Which of 11 films that contain aluminium has an electron affinity of 2.059 eV, within 0.200 eV? I calculate the electron affinity with optB88-vdW in SIESTA 5.4.2, one candidate at a time. All structures come from an earlier relaxation with PBEsol. The following table lists the band gap for every candidate, as known from earlier calculations.

```
candidate         crystal structure                    film  band gap (eV)
YAlO3(11-20)                   R-3c                   5.3 Å          4.137
AlGa2In2P5(010)                Imm2                   6.0 Å          0.276
AlIn2As3(100)                 I-4m2                   8.4 Å          1.137
Al2B3SbN6(11-20)                  –  9 Å, Sb at the surface          3.089
AlInO3(11-20)                   R3c                   5.2 Å          1.669
AlIn2Sb2N(11-20)               P3m1                   4.1 Å          1.582
Al2InB3N6(11-20)                  –  9 Å, In at the surface          0.795
ScAlMgO4(11-20)                 R3m                   8.1 Å          3.837
Al3GaO6(0001)                     –  9 Å, Ga at the surface          4.060
ScAl2B3N6(11-20)                  –  9 Å, Sc at the surface          2.406
ScAl3O6(0001)                     –  9 Å, Sc at the surface          2.389
```

Within films that contain aluminium, the earlier data show that a larger band gap usually means a smaller electron affinity. This guides which crystal I look at next.

I begin the search with AlIn2As3(100) and obtain an electron affinity of 3.948 eV. The result lies above the target. Next I take Al2B3SbN6(11-20), with a larger band gap of 3.089 eV, and obtain 1.944 eV. This candidate is the one I wanted, found after two runs.